**Finding the pressure that gives LiLaTi2O6 (I-42m) a chosen volume per atom**

The aim is to find the pressure at which LiLaTi2O6 (I-42m) has a volume per atom of 10.755 Å³, within 0.030 Å³. The runs were made with PBEsol in VASP. For this question the available settings are 0, 3, 6 and 9 GPa. No other values can be computed.

The first run, at 3 GPa, gives 10.948 Å³.

It is known that pressure lowers the volume per atom. As the value obtained so far is too high, the search moves to 6 GPa, and the result there is 10.770 Å³.

The result lies within the tolerance, and the search stops here.